Finding the biaxial strain in the (0001) plane that gives ScGe2SbTe5 (P3m1) a chosen density

At which biaxial strain in the (0001) plane does the density of ScGe2SbTe5 (P3m1) reach 5.94 g/cm³, within 0.01 g/cm³? Calculations with rev-vdW-DF2 in VASP answer this. The search is limited to the settings -1, -0.5, 0, +0.5 and +1 %, since runs are possible there and nowhere else.

Starting at 0 %, the calculation gives 6.01 g/cm³. So far the result is too high. It is known that stretching a crystal usually lowers its density. This points to +0.5 % as the next setting, which gives 5.98 g/cm³. A straight line through the last two points crosses the target at about +1.17 %. Of the available settings, +1 % is nearest. It gives 5.94 g/cm³. That meets the target within the tolerance, so the search finishes with three runs.